### Biaxial strain in the (001) plane as a means of setting the density of CdSn2O5 (Cmcm)

The aim is to find the biaxial strain in the (001) plane that brings the density of CdSn2O5 (Cmcm) to 6.19 g/cm³ with a tolerance of 0.01 g/cm³. Calculations are carried out at the PBE level in Quantum ESPRESSO. No settings other than -4.5, -3, -1.5 and 0 % were included in the calculations.

At 0 %, the first run returns 6.09 g/cm³.

The result to date is too low. It is established that stretching a crystal usually lowers its density, so the search continues with −1.5 %, for which a value of 6.19 g/cm³ is obtained. The result agrees with 6.19 g/cm³ to within the tolerance, so the search ends here, after two runs in total.